### Matching a set band gap within crystals that contain mercury

The target is a band gap of 4.123 eV, with a tolerance of 0.100 eV, among 8 crystals that contain mercury. Each candidate is calculated in turn with HSE06+D3(BJ) in the unnamed plane-wave code. The table below lists the volume per atom of each candidate, taken from earlier calculations.

```
candidate   structure  volume per atom (Å³)
HgH4C3I2N         P-1                 17.23
HgH4C3Br2N        P-1                 15.20
HgH4C3NCl2        P-1                 13.89
CdHg3O4            Pm                 15.20
HgSe           P3_221                 24.90
HgO            P3_221                 16.32
HgH4C3NF2         P-1                  9.99
HgH6C2         P2_1/c                 10.94
```

For crystals that contain mercury, earlier results suggest that the band gap is mostly smaller where the volume per atom is larger. Candidates are chosen with this in mind.

1. For HgSe, the first candidate, the result is 1.239 eV.
2. Since the value is below the target, a candidate with a smaller volume per atom is chosen: HgH4C3Br2N, at 15.20 Å³. Its result is 3.799 eV.
3. By a linear estimate from the last two results, the target corresponds to a volume per atom of about 13.97 Å³. Among those left, HgH4C3NCl2 is nearest with 13.89 Å³. It gives 4.108 eV.

This crystal is the one that was looked for, found after three runs.